### Selecting from crystals of space group I4/mmm that contain copper by longitudinal speed of sound

Which of 12 crystals of space group I4/mmm that contain copper has a longitudinal speed of sound of 5.79 km/s, within 0.05 km/s? The longitudinal speed of sound is calculated with PET-OMat-S in UPET 0.3.1, one candidate at a time. The candidates and their known mean atomic masses:

| candidate | mean atomic mass (u) |
|---|---|
| Zn4NiCu3 | 63.9 |
| BaCu2S2 | 65.7 |
| AlCuPd2 | 75.8 |
| CoCu8 | 63.0 |
| InNi2Cu | 73.9 |
| Cu2Pb | 111.4 |
| CoNi2Cu2 | 60.7 |
| V3Cu2 | 56.0 |
| Al4Co2CuRu | 48.8 |
| Co2Cu | 60.5 |
| Cu2Ir | 106.4 |
| Cu8Pt | 78.2 |

The choice is guided by earlier results for crystals of space group I4/mmm that contain copper: where the mean atomic mass is higher, the longitudinal speed of sound is mostly lower. For Zn4NiCu3, the first candidate, the result is 4.53 km/s. That is too low, so a crystal with a lower mean atomic mass is next: Al4Co2CuRu, at 48.8 u. It gives 6.60 km/s. A linear estimate gives a mean atomic mass of about 54.7 u. The closest remaining candidate is V3Cu2, at 56.0 u, with 5.79 km/s. That matches the target of 5.79 km/s, so this is the crystal sought. The search ends after three runs.